Problem: find the biaxial strain in its plane at which the band gap of PtSnSe4 (single layer) reaches 0.759 eV within 0.020 eV. The band gap is calculated with PBE in GPAW. Calculations are available only at the following settings: -3, -1.5, 0, +1.5 and +3 %.

The search begins at 0 %, where the value obtained is 0.857 eV.

Since the result lies above the target and one run fixes no direction, a further run is made at +1.5 %. It yields 0.935 eV.

The linear estimate based on the last two runs is -1.9 %. At -1.5 %, the nearest setting available, the result is 0.771 eV.

With this result the target of 0.759 eV is reached within the tolerance, and the search stops.